HfTiS4 (P-4m2): the pressure that gives the wanted lattice parameter c

The pressure at which the lattice parameter c of HfTiS4 (P-4m2) reaches 5.9459 Å, within 0.0200 Å, is sought by calculations with PBE in CP2K. No settings other than 0, 4, 8, 12 and 16 GPa were considered in the runs.

The first calculation, at 0 GPa, results in 6.2848 Å.

The result is too high, and pressure usually shortens the lattice parameters. The next setting is therefore 8 GPa, for which 6.0861 Å is obtained.

Linear estimation from the last two results gives about 13.6 GPa. At 12 GPa, the nearest setting available, 6.0150 Å is obtained.

A linear estimate from the last two runs places the target at about 15.9 GPa, so the nearest available setting, 16 GPa, is used. It gives 5.9539 Å.

This is within the tolerance, and the search is ended.